**Searching crystals that contain silicon for a specified estimated Vickers hardness**

The aim is to identify, among 11 crystals that contain silicon, a crystal whose estimated Vickers hardness is 6.8 GPa within 0.8 GPa. Candidates are calculated sequentially with PET-OMat-S, using UPET 0.3.1.

The candidates and their volume per atom, known from earlier calculations, are as follows.

| candidate | structure | volume per atom (Å³) |
|---|---|---|
| Si4SnC5 | R3m | 11.61 |
| Si11Sn | Cm | 21.46 |
| Si8Ge2SnC | Cm | 20.00 |
| Si4SnC5 | P3m1 | 11.61 |
| Si3GeC2 | P3m1 | 13.16 |
| SiGe | wurtzite | 21.95 |
| SiGe5N8 | R-3m | 9.91 |
| Si4GeC5 | I-4 | 10.80 |
| Si7C | Amm2 | 17.59 |
| SiC3 | P-4m2 | 8.10 |
| Si7Sn5 | Cm | 26.30 |

For crystals that contain silicon, earlier results indicate that the estimated Vickers hardness is mostly lower where the volume per atom is larger. This trend is used to select the next candidate.

The search begins with Si11Sn, which gives 8.2 GPa. With the value too high, the next choice is SiGe, whose volume per atom of 21.95 Å³ is larger. The calculation gives 7.8 GPa. Since the value exceeds the target, the search moves to a larger volume per atom and takes Si7Sn5 (26.30 Å³). Its result is 5.0 GPa. The volume per atom of the wanted crystal is expected to lie between 21.95 Å³ and 26.30 Å³, according to the results to date and the rule that guided the search. No untried candidate falls within these bounds, so the search ends here. The closest value, 7.8 GPa, was obtained for SiGe.